# Tuning the lattice parameter a of SrNbSeO2 (P4/mmm) by pressure

Runs with AM05 in VASP 6.6.1 determine at which pressure the lattice parameter a of SrNbSeO2 (P4/mmm) comes to 4.0296 Å, within 0.0050 Å. Runs are possible only at the following settings: 0, 5, 10 and 15 GPa.

At 0 GPa the result is 4.0715 Å. So far the result is too high, and because pressure usually shortens the lattice parameters, the search moves to 10 GPa: 3.9993 Å. A linear estimate through the last two results gives about 5.8 GPa. Nearest available is 5 GPa: 4.0331 Å. The result is within the tolerance, and the search stops.